Using MEAM in LAMMPS, I looked for the thickness of a film with (11-20) faces at which the mean nearest-neighbour distance of Si3C (P3m1) equals 1.9700 Å to within 0.0030 Å. I could only run the calculations at 5.1, 6.7, 8.4 and 10.1 Å, so the answer has to come from those settings.

My first run, at 6.7 Å, gives 2.0018 Å. Too high, but a single run does not show which way the value moves. A second run at 8.4 Å gives 2.0200 Å. Wrong direction. On the other side, at 5.1 Å, the result is 1.9693 Å. That result lies within the tolerance, so three runs were all it took.